Which biaxial strain in the (0001) plane gives GaCuO2 (P3m1) a strain normal to the plane of 2.3 %, to within 0.2 %? We find out by calculating with PBE+D3(BJ) in VASP 6.6.1. Here the calculations cover -1, -0.5, +0.5 and +1 % and no other settings.

We start at +1 % and get −2.6 %. Right now we are too low. Here the physics helps: a crystal that is stretched in a plane usually gets thinner across it. That points us to +0.5 %, which gives −1.3 %. If we draw a straight line through the last two points, it reaches the target near −0.88 %. We run the closest available setting, −1 %, and get 2.3 %. We hit the target at −1 %, with 2.3 %, after three runs.